We look for the pressure at which BaCaTi2O6 (P4/mmm) has a minimum direct gap of 4.239 eV. A difference of 0.008 eV is allowed. The runs use GLLB-SC in GPAW. The atomic positions and cells had been relaxed with r2SCAN before these runs. We can only run the calculation at 0, 4, 8 and 12 GPa. No other settings are available.

The first setting is 0 GPa. It gives 4.072 eV. The first setting lies at the end of the range. Its value is too low. So the search continues on the one side that is left, with 8 GPa. This gives 4.195 eV. The linear estimate from the last two runs is about 10.9 GPa. The closest setting we can use is 12 GPa. There the result is 4.238 eV. It is within the tolerance. So three runs were enough to reach the target.